To find a crystal with an effective hole mass of 0.111 mₑ (within 0.020 mₑ) among 8 crystals that contain cadmium, I ran PBEsol calculations in CP2K, one candidate after another. The structures had already been relaxed with PBE before any of these calculations.

The table below gives the minimum direct gap for each candidate, taken from earlier calculations.

```
candidate	structure	minimum direct gap (eV)
ZnCdCo4O8	F-43m	0.538
Cs2CdSnI6	P4/m	1.448
ZnCdSn2O4	P4mm	0.961
Zn4CdSeS4	R3m	0.490
ZnCd3Te2Se2	Cmm2	0.325
MgZn3Cd2O6	R3	0.477
Cd6Te5Se	P31m	0.382
Zn4CdS5	I-4m2	1.482
```

Earlier results for crystals that contain cadmium show that those with a larger minimum direct gap mostly have a larger effective hole mass, and I used that to guide the choice.

The first candidate was ZnCdCo4O8, with an effective hole mass of 3.775 mₑ. Since the result is above the target, I picked ZnCd3Te2Se2, whose minimum direct gap is smaller, at 0.325 eV. It came out at 0.102 mₑ. This crystal fits the target, so no further candidates needed checking.